The question is which of 11 crystals of space group P6_3/mmc has a formation energy of −0.8150 eV/atom to within 0.1000 eV/atom. The formation energy is obtained candidate by candidate from MACE-MPA-0 calculations in MACE. Earlier calculations provide the mean nearest-neighbour distance for each of the candidates, which we collect in the table below.

```
candidate  mean nearest-neighbour distance (Å)
NaBiO2                                  2.2161
Zr3AlC2                                 2.4165
LiAlO2                                  1.8143
Li9Pb4                                  2.8700
RbAuTe2                                 3.0868
NaTaO2                                  2.2112
CoCuPt                                  2.4842
Sb2CS                                   2.6028
LiAgO                                   2.1431
YCuO2                                   1.9488
NbN                                     2.2136
```

Earlier results for crystals of space group P6_3/mmc show that those with a larger mean nearest-neighbour distance mostly have a higher formation energy, and we use this to guide the choice of the next candidate.

1. The first candidate is NbN, whose formation energy comes out at −0.9973 eV/atom.
2. Since the result is below the target, we turn to a crystal with a larger mean nearest-neighbour distance, namely NaBiO2 (2.2161 Å). It gives −1.2903 eV/atom.
3. The result for NaBiO2 moved away from the target, against the rule of thumb, so the mean nearest-neighbour distance is not all that counts. The search continues nonetheless. Since the result is below the target, we turn to a crystal with a larger mean nearest-neighbour distance, namely Zr3AlC2 (2.4165 Å). It gives −0.7627 eV/atom.

This crystal satisfies the target of −0.8150 eV/atom, which ends the search.